### Worked example: the strain along [100] under uniaxial stress at which MgZnO2 (Pmc2_1) reaches a given mean nearest-neighbour distance

At what strain along [100] under uniaxial stress does the mean nearest-neighbour distance of MgZnO2 (Pmc2_1) reach 1.9627 Å, to within 0.0005 Å? We answer this with calculations using PBEsol in the unnamed plane-wave code. The calculations can be carried out only at the following settings: -2, -1, 0, +1 and +2 %.

The opening run is made at 0 %, and it returns 1.9673 Å. Our value is too high at this stage. Since stretching a crystal usually moves its atoms apart, the next setting to try is -1 %, and it gives 1.9649 Å. The straight line through the last pair of points crosses the target at about -1.9 %, so the next run is at -2 %, the nearest setting. It yields 1.9625 Å. This meets the target of 1.9627 Å within the tolerance, and the search ends after three runs.

Below, the runs just described are set out in the order in which they were carried out.

| strain (%) | mean nearest-neighbour distance (Å) |
|---|---|
| 0 | 1.9673 |
| -1 | 1.9649 |
| -2 | 1.9625 |